Which of 14 films with (001) faces has an ionisation energy of 3.56 eV, within 0.20 eV? The ionisation energy is calculated with r2SCAN in VASP, one candidate at a time. Earlier calculations have given the band gap for every candidate. These values are collected below.

```
candidate	crystal structure	film	band gap (eV)
SiO2(001)	rutile	12.1 Å	3.321
InAs(001)	Pa-3	11.1 Å	0.617
BiPO4(001)	Cmcm	14.4 Å	4.397
Sc2TaNbO8(001)	Immm	3.4 Å	2.570
Li4PH(001)	I4_1/a	9.0 Å	1.831
ThGeO4(001)	I4_1/a	14.3 Å	4.503
YN(001)	rock salt	7.3 Å	0.768
CsClO4(001)	F-43m	12.1 Å	6.307
SrH2(001)	Pnma	14.4 Å	3.560
NaSbO2(001)	C2/c	8.7 Å	2.210
HfO2(001)	P2_1/c	7.9 Å	4.728
PtSnSe(001)	P2_13	9.5 Å	0.603
SrTe(001)	–	13 Å, Sr at the surface	2.276
NaBiF6(001)	Fm-3m	13.0 Å	3.643
```

Earlier results for films with (001) faces show that a larger band gap mostly goes with a higher ionisation energy. This is used to guide the choice of candidates.

Starting with YN(001), the result is 3.28 eV.

As the value lies below the target, Li4PH(001) is selected, having a larger band gap of 1.831 eV. It gives 3.49 eV.

This is the crystal that was sought, and the search ends after two runs.